For CdSnO3 (Cm), the task is to tune the biaxial strain in the (100) plane until the mean nearest-neighbour distance is 2.121 Å to within 0.001 Å. The calculations were done with MACE-MPA-0 in MACE. For reference, the setup only allows runs at -1, 0, +1 and +2 %.

The first run, at 0 %, gives 2.111 Å.

The value so far is too low. Since stretching a crystal usually moves its atoms apart, the next setting to try is +1 %, which gave 2.117 Å.

A straight-line fit to the last two runs points to about +1.7 %. The nearest setting is +2 %, with a result of 2.122 Å.

That sits within the tolerance of the target, so no further runs are needed. Total: three runs.